For Al3Pt2 (P-3m1), the basal-plane Drude plasma energy is to be brought to 6.011 eV, within 0.010 eV, by varying the pressure. Calculations with PBEsol in the unnamed plane-wave code supply the values. No setting other than 0, 5, 10 and 20 GPa is available for a run.

At 0 GPa, the starting point, the result is 5.926 eV. A value too low at the extreme setting leaves settings on one side only. Of these, 10 GPa comes next. Its result is 6.088 eV. By a linear estimate from the two most recent runs, the target lies at about 5.2 GPa. At 5 GPa, the nearest available setting, the result is 6.012 eV. The result of 6.012 eV at 5 GPa lies within the tolerance. The search ends after three runs.